We look among 14 crystals of space group I4/m for one with a formation energy of -2.48 eV/atom, within 0.10 eV/atom. The formation energy is calculated for one candidate at a time, with PBE in VASP. Below, each candidate appears with its known mean atomic mass.

| candidate | mean atomic mass (u) |
|---|---|
| VO2 | 28 |
| Sn4O5 | 62 |
| Nb4C5 | 48 |
| Ti2Cr2FeBi2 | 96 |
| Ca2TiRuO6 | 33 |
| HfCd2PbO6 | 71 |
| TiMo4 | 86 |
| CaWPb2O6 | 73 |
| Sr2NbBiO6 | 57 |
| Ca2LaTaO6 | 50 |
| Sr2TiIrS6 | 61 |
| Fe8Ni4P5 | 49 |
| Mg2HfSnO6 | 44 |
| MgCd2WO6 | 53 |

For crystals of space group I4/m, mean atomic mass and formation energy mostly rise together in earlier results. A higher mean atomic mass therefore suggests a higher formation energy.

We start with TiMo4. It gives -0.12 eV/atom. This is too high, so a crystal with a lower mean atomic mass is next: Mg2HfSnO6, with 44 u. It gives -2.32 eV/atom. Since the value is too high, we try Ca2TiRuO6. Its mean atomic mass of 33 u is lower. The result is -2.48 eV/atom. The result is close enough to -2.48 eV/atom, so this is the crystal looked for.